Here is how I looked for the pressure that brings the volume per atom of Fe2Co3Au3 (Pmmm) to 13.1 Å³, within 0.1 Å³. All runs used PET-OMat-S in UPET. Keep in mind that the calculations can only be done at 0, 4, 8 and 16 GPa.

At 4 GPa, the first result was 13.5 Å³. With the current value too high, and given that pressure lowers the volume per atom, the sensible next step was 16 GPa. It produced 12.5 Å³.

Going by a straight line through the last two points, about 8.8 GPa should hit the target. The nearest setting, 8 GPa, gave 13.2 Å³. This lands close enough to the target of 13.1 Å³, and the search ended after three runs.